### Finding the strain along [001] under uniaxial stress that sets the uniaxial stress of BaGe (Cmcm)

We wish to know the strain along [001] under uniaxial stress at which the uniaxial stress of BaGe (Cmcm) comes to -0.6 GPa, give or take 0.1 GPa. Calculations with PBEsol, carried out in GPAW 26.7.0, will settle the question. The settings at which a run can be made are -2, -1, +1 and +2 %, and none besides.

The first run, at -2 %, gives -1.2 GPa.

It is known that more stretching needs more tensile stress. With the present result too low, that points us towards -1 %, and the calculation there gives -0.6 GPa. That result is close enough to the target of -0.6 GPa, and the search ends after two runs.